The aim is to find the pressure at which Al2NiCuRu2 (P4mm) has a density of 9.141 g/cm³, to within 0.040 g/cm³. I use PET-OMAD-S in UPET. Available settings: 0, 5, 10 and 20 GPa. Calculations at other settings are not possible.

The first run, at 10 GPa, gives 8.804 g/cm³. My current result is too low, and pressure raises the density. I therefore chose 20 GPa and obtained 9.144 g/cm³. That is within the tolerance, so the search ends here. An interpolation between the runs places exactly 9.141 g/cm³ near 19.91 GPa.